Which of 10 crystals of space group P3m1 that contain gallium has a Young's modulus of 63.89 GPa, within 4.00 GPa? The Young's modulus is calculated for one candidate at a time, with PET-OMAD-S in UPET. The following table lists the candidates together with their volume per atom, taken from earlier calculations.

| candidate | volume per atom (Å³) |
|---|---|
| Al2GaSb2As | 26.794 |
| Ga3In2AsN6 | 13.242 |
| AlGaIn2P4 | 22.793 |
| BaSrAlGa3 | 26.898 |
| AgGaS2 | 18.385 |
| GaInSbP3 | 24.418 |
| TaGaC2 | 13.381 |
| Al2Ga4Sb3P3 | 24.293 |
| Ga2In4Sb3P3 | 27.807 |
| GaAlN2 | 10.930 |

For crystals of space group P3m1 that contain gallium, earlier results indicate that the Young's modulus mostly falls as the volume per atom rises. Candidates were therefore chosen on this basis.

The first candidate is Al2Ga4Sb3P3, and its Young's modulus comes out as 76.78 GPa. With the result too high, Al2GaSb2As is taken next, as its volume per atom of 26.794 Å³ is larger. It gives 74.56 GPa. Since the value is too high, a candidate with a larger volume per atom is chosen. Ga2In4Sb3P3 (27.807 Å³) gives 64.65 GPa. The target of 63.89 GPa is matched within the tolerance by this crystal, and the search was closed after three runs.